The task is to find, among 8 crystals that contain molybdenum, one with a Fermi velocity of 5.29 ×10⁵ m/s to within 0.08 ×10⁵ m/s. Candidates are calculated one by one with revPBE in GPAW. The calculations start from structures relaxed beforehand with r2SCAN.

The mean atomic mass of each candidate is already known and is listed below.

```
candidate,mean atomic mass (u)
WMo (Cmme),140
TiMo (CsCl type),72
GaMo3 (Cmmm),89
Mo2N (R-3m),69
AgMo (Cmme),102
TiMo (Cmme),72
NbMo (Cmme),94
PtIrWMo (Pmm2),167
```

Earlier results for crystals that contain molybdenum show that those with a higher mean atomic mass mostly have a higher Fermi velocity. This guides the choice of candidate.

The search begins with WMo, which gives 7.21 ×10⁵ m/s.

The result exceeds the target. The next candidate is therefore GaMo3, whose mean atomic mass is lower at 89 u, and it yields 5.23 ×10⁵ m/s.

This crystal meets the target within the tolerance and is the one sought, found after two runs.